Target: a volume per atom of 9.71 Å³ for LiNO3 (R-3c), within 0.02 Å³. The biaxial strain in the (0001) plane is varied in PET-OMAD-S runs with UPET. Runs are possible only at 0, +0.8, +1.6 and +2.4 %.

A first run at 0 % yields 9.46 Å³.

The current result is too low. This points to +0.8 %, because stretching a crystal usually gives it more volume, and the run at +0.8 % gives 9.59 Å³.

A straight line through the two latest runs hits the target at about +1.54 %. At +1.6 %, the nearest available setting, the result is 9.71 Å³.

That is close enough to the target of 9.71 Å³, and the search stops after three runs.